Calculations with HSE06 in VASP 6.6.1 are run on 9 crystals of space group P4/nmm in turn. The aim is a band gap of 3.497 eV. The tolerance is 0.100 eV. The calculations start from structures that had already been relaxed with PBEsol.

The mean atomic mass of every candidate is already known and is listed below.

```json
[
  {"candidate": "BaCuSeF", "mean atomic mass (u)": 74.7},
  {"candidate": "RbLiSe", "mean atomic mass (u)": 57.1},
  {"candidate": "BaCuTeF", "mean atomic mass (u)": 86.9},
  {"candidate": "BaCdPF", "mean atomic mass (u)": 74.9},
  {"candidate": "CsLiSe", "mean atomic mass (u)": 72.9},
  {"candidate": "CsRbSnI6", "mean atomic mass (u)": 122.1},
  {"candidate": "BaCuSF", "mean atomic mass (u)": 63.0},
  {"candidate": "LiBeAs", "mean atomic mass (u)": 30.3},
  {"candidate": "ZrSiTe", "mean atomic mass (u)": 82.3}
]
```

Earlier results cover crystals of space group P4/nmm. They show that a higher mean atomic mass mostly comes with a smaller band gap. The workflow uses this to pick candidates. The first calculation is for CsLiSe. The band gap is 3.366 eV. The value is too low. BaCuSF is calculated next, because its mean atomic mass of 63.0 u is lower. The result is 2.744 eV. The rule of thumb fails for BaCuSF, whose result moved away from the target. This shows that the mean atomic mass does not explain everything. The search proceeds. Since the value is too low, the next crystal needs a lower mean atomic mass. RbLiSe has a mean atomic mass of 57.1 u. Its calculated value is 3.452 eV. This is the crystal the search was looking for. It was found after three runs.